The biaxial strain in the (001) plane is sought at which NaTi2BiO6 (P4mm) has a maximum zone-centre phonon frequency without LO shift of 806.0 cm⁻¹, within 2.0 cm⁻¹, using calculations with LDA in VASP. Runs could be performed at 0, +0.5, +1 and +1.5 % and at no other settings.

At 0 %, the first run yields 816.7 cm⁻¹. The value from the first run, made at an extreme setting, exceeds the target. With the search thus confined to one side, +0.5 % follows and gives 807.2 cm⁻¹. This falls within the tolerance, which concludes the search.